### Matching a target band gap within crystals that contain tellurium

This section identifies a crystal among 13 crystals that contain tellurium whose band gap equals 0.7 eV within 0.1 eV. Each candidate is calculated in turn with HSE06@PBE in GPAW. The geometries stem from an earlier relaxation at the PBE level. We list the known mean atomic mass of the candidates below.

| candidate | structure | mean atomic mass (u) |
|---|---|---|
| GaHgTeSe | C2 | 119.2 |
| Cd5Te4Se | Cm | 115.1 |
| SrAl4PbTe8 | P422 | 101.7 |
| Zn6Te2Se3S | P3m1 | 76.4 |
| Zn2TeS | P3m1 | 72.6 |
| AlAgTeSe | Cc | 85.4 |
| Pb3TeSeS | P3m1 | 143.4 |
| Li2CdSiTe4 | I-4 | 83.1 |
| B2TeS2 | I4_1md | 42.7 |
| Cd4TeS3 | P-43m | 84.2 |
| Mg2Zn2TeSe2S | P-42_1m | 62.1 |
| HgCdTe2 | P1 | 142.1 |
| Li3TaTe4O12 | P1 | 45.2 |

The choice of candidates follows a trend seen in earlier results for crystals that contain tellurium. In these, a higher mean atomic mass usually comes with a smaller band gap.

Zn2TeS comes first, with a calculated band gap of 1.0 eV. The value exceeds the target. We therefore choose Li2CdSiTe4, whose mean atomic mass is higher at 83.1 u, and obtain 2.3 eV. The result for Li2CdSiTe4 moves away from the target, against the rule of thumb, so the mean atomic mass is not all that counts. We continue the search. Since the result is too high, the next candidate has a higher mean atomic mass. HgCdTe2 (142.1 u) gives 0.7 eV. With this result inside the tolerance, the search identifies this crystal and concludes after three runs.